### Finding the biaxial strain in the (010) plane that gives TiO2 (Pbcn) a set volume per atom

The task: find the biaxial strain in the (010) plane that gives TiO2 (Pbcn) a volume per atom of 10.22 Å³, within 0.01 Å³. We calculate with PBEsol in VASP. The runs exist for -1, -0.5, 0, +0.5 and +1 %, and for no other settings.

At 0 % the calculation gives 10.17 Å³.

Here stretching a crystal usually gives it more volume. Our result is too low, so +0.5 % is the sensible next step. It yields 10.22 Å³.

We are within the tolerance now, and the search stops after two runs.